# Change in volume per atom as a selection criterion for silver-doped crystals

Among 12 silver-doped crystals we look for a crystal whose change in volume per atom is 1.58 % to within 0.10 %. Each candidate is calculated separately with r2SCAN, using VASP 6.6.1.

Earlier calculations have already determined the distance to the site's neighbours of each candidate. These values are listed here.

```
candidate  crystal structure                      defect  mean distance to neighbours (Å)
ZnTe             zinc blende  Ag-doped, cell of 32 atoms                            2.735
ScAuSi                 P-6m2  Ag-doped, cell of 24 atoms                            2.514
Ba6Ni5O15                R32  Ag-doped, cell of 26 atoms                            2.171
Mg2Si           antifluorite  Ag-doped, cell of 48 atoms                            2.765
Al2CdSnO6              P-3m1  Ag-doped, cell of 40 atoms                            2.245
V                        bcc  Ag-doped, cell of 54 atoms                            2.717
Fe                       fcc  Ag-doped, cell of 27 atoms                            2.619
Cu3AsS4                P-43m  Ag-doped, cell of 32 atoms                            2.481
ZnO                 wurtzite  Ag-doped, cell of 36 atoms                            2.217
Ca2Br3Cl                  Pm  Ag-doped, cell of 24 atoms                            2.748
Al                       fcc  Ag-doped, cell of 27 atoms                            2.832
LiHg               CsCl type  Ag-doped, cell of 32 atoms                            2.826
```

For silver-doped crystals, earlier results suggest that a larger distance to the site's neighbours usually comes with a smaller change in volume per atom, so the choice follows that trend. The first candidate is Ag-doped Ca2Br3Cl. Its change in volume per atom comes out as -1.88 %. The result is below the target. The next candidate should have a smaller distance to the site's neighbours, and Ag-doped ZnO (distance to the site's neighbours 2.217 Å) gives 1.56 %. Since this value is within the tolerance of the target, the crystal is the one sought, found after two runs.